Which of 12 crystals that contain tantalum has a maximum zone-centre phonon frequency without LO shift of 823.20 cm⁻¹ within 30.00 cm⁻¹? To answer this, candidates were calculated one after another using PBE as implemented in VASP.

The following table lists, for each candidate, the volume per atom established in earlier calculations.

\begin{tabular}{lrr}
\hline
candidate & structure & volume per atom (Å³) \\
\hline
TaMo3 & Cu3Au type & 16.732 \\
TaWMo2 & P2/m & 16.428 \\
TaC & rock salt & 11.231 \\
TaReSi4 & C2/m & 13.884 \\
LiTaS3 & R3c & 19.342 \\
TaRu & P4/mmm & 15.996 \\
Na2TaNbO6 & R-3 & 12.183 \\
TaPb2BiO6 & R-3 & 15.528 \\
TaSiC2 & P6\_3mc & 12.460 \\
Li2TaNbO6 & Amm2 & 14.368 \\
Ta2ZnSi & Pmmm & 15.857 \\
Ta2OsMo & Heusler & 16.445 \\
\hline
\end{tabular}

Previous results for crystals that contain tantalum show a general tendency for the maximum zone-centre phonon frequency without LO shift to be lower when the volume per atom is larger, and candidates were chosen with this in mind. For Ta2OsMo, taken first, the result is 226.39 cm⁻¹. As the result falls short of the target, we turned to Na2TaNbO6, whose volume per atom is smaller (12.183 Å³). The calculated value is 900.65 cm⁻¹. A linear estimate from the two most recent results places the target near a volume per atom of 12.673 Å³. The nearest remaining candidate is TaSiC2, with 12.460 Å³, which yields 714.60 cm⁻¹. After three runs, the search was stopped without a match. On the basis of the results obtained and the rule used to guide the search, the crystal sought should have a volume per atom between 12.183 Å³ and 12.460 Å³, but none of the untried candidates falls within this range. The closest value found was that of Na2TaNbO6, at 900.65 cm⁻¹.